This section identifies which of 10 films that contain cadmium has a band gap of 1.35 eV, within 0.05 eV. The band gap is calculated for one candidate at a time with PBE in GPAW 26.7.0.

The table below lists the mean nearest-neighbour distance of each candidate, taken from earlier calculations.

| candidate | crystal structure | film | mean nearest-neighbour distance (Å) |
|---|---|---|---|
| CaCd2P2(11-20) | P-3m1 | 4.3 Å | 2.6392 |
| CdO(110) | zinc blende | 5.5 Å | 2.1256 |
| ZrCdCu2(110) | Heusler | 9.1 Å | 2.7106 |
| CdSn2Te2Se(010) | P2_1/m | 4.4 Å | 2.8231 |
| CdGeAs2(110) | I-42d | 6.4 Å | 2.4886 |
| Li6Ga2InCd(11-20) | – | 9 Å, Cd at the surface | 2.7292 |
| CaCdF4(100) | Pmmn | 7.8 Å | 2.2960 |
| Zn3InCd2(11-20) | – | 9 Å, In at the surface | 2.7361 |
| Mg6CdPb(0001) | – | 10 Å, Pb at the surface | 3.1169 |
| Li3Al5Cd2(110) | – | 11 Å, Cd at the surface | 2.7528 |

Earlier results for films that contain cadmium show that those with a larger mean nearest-neighbour distance mostly have a smaller band gap. This trend guides the choice of candidates.

For the first candidate, Li6Ga2InCd(11-20), the calculation gives 0.00 eV.

Since the result is too low, CdGeAs2(110) is chosen next for its smaller mean nearest-neighbour distance (2.4886 Å). Its calculation yields 0.47 eV.

As the result falls short of the target, the next candidate has a smaller mean nearest-neighbour distance. This is CaCdF4(100), at 2.2960 Å, which gives 3.83 eV.

The search ended without a match. The results so far and the rule that guided the search place the wanted crystal at a mean nearest-neighbour distance between 2.2960 Å and 2.4886 Å, but none of the untried candidates lies in that range. The closest result was that of CdGeAs2(110), at 0.47 eV.